The density we want: a search through crystals of space group R-3c

You want to know which of 13 crystals of space group R-3c comes to a density of 5.4 g/cm³, give or take 0.1 g/cm³. I work through them one at a time with PBEsol in VASP 6.6.1. Each candidate's mean atomic mass, already known beforehand, is in the table below.

| candidate | mean atomic mass (u) |
|---|---|
| In2O3 | 55.53 |
| SO3 | 20.01 |
| YCoO3 | 39.17 |
| DyAlO3 | 47.50 |
| ScF3 | 25.49 |
| HgGeO3 | 64.24 |
| NaMoO3 | 33.39 |
| SeO3 | 31.74 |
| GaInO3 | 46.51 |
| PrAlO3 | 43.18 |
| TeO3 | 43.90 |
| AlInO3 | 37.96 |
| Ca4PtO6 | 41.04 |

The choice follows a trend from earlier results for crystals of space group R-3c: a higher mean atomic mass mostly comes with a higher density.

The first candidate is SO3, with a density of 4.3 g/cm³. Since the result lies below the target, I pick ScF3, whose mean atomic mass is higher at 25.49 u. It gives 2.6 g/cm³. ScF3 breaks the rule of thumb and lands further from the target. The mean atomic mass is only part of it. Since the result lies below the target, I pick TeO3, whose mean atomic mass is higher at 43.90 u. It gives 6.2 g/cm³. The linear estimate from the last two results points to a mean atomic mass of about 39.81 u. YCoO3 is nearest among those left, with 39.17 u, and comes out at 6.5 g/cm³. Against the rule of thumb, YCoO3 takes me further from the target. Clearly more than the mean atomic mass matters. Since the result lies above the target, I pick SeO3, whose mean atomic mass is lower at 31.74 u. It gives 5.4 g/cm³. This meets the target 5.4 g/cm³ within the tolerance, and the search ends with this crystal.